The question is which of 10 crystals that contain lanthanum has a formation energy of -1.2096 eV/atom, within 0.1000 eV/atom. We calculate the formation energy for one candidate at a time, with PBEsol in VASP 6.6.1.

Earlier calculations already give the mean nearest-neighbour distance for every candidate. These values are collected in the following table.

\begin{tabular}{lrr}
\hline
candidate & structure & mean nearest-neighbour distance (Å) \\
\hline
LaScAl2O6 & P-3m1 & 1.93 \\
LaZnSi & P6\_3/mmc & 2.69 \\
LaScS3 & P3m1 & 2.64 \\
LaBi3 & Cu3Au type & 3.49 \\
LaAgO2 & P6\_3/mmc & 2.11 \\
LaY2AlO6 & Cmc2\_1 & 2.00 \\
La2AlFeS6 & Fm-3m & 2.44 \\
K2La2SiC3O12 & Pm & 1.60 \\
LaScTa2O8 & P2 & 1.98 \\
LaIr3 & R-3m & 2.74 \\
\hline
\end{tabular}

The choice is guided by earlier results for crystals that contain lanthanum. In those, crystals with a larger mean nearest-neighbour distance mostly show a higher formation energy.

The first candidate is LaZnSi. Its formation energy comes out as -0.6682 eV/atom. Too high. The next candidate should have a smaller mean nearest-neighbour distance, so we take La2AlFeS6, whose mean nearest-neighbour distance is 2.44 Å. Result: -1.2723 eV/atom. The search is complete: this is the crystal we were after, found after two runs.